The objective is a volume per atom of 7.98 Å³ for Li2O (antifluorite), to within 0.01 Å³, by adjusting the biaxial strain in the (111) plane. Each run is an LAK calculation in VASP. Only the following settings can be evaluated: -1, 0, +1 and +2 %.

An initial run is made at 0 % and gives 7.80 Å³. At this stage the result is too low. It is known that stretching a crystal usually gives it more volume. The search therefore moves to +1 %, where the value is 7.99 Å³. The result is close enough to the target, and the search stops after two runs.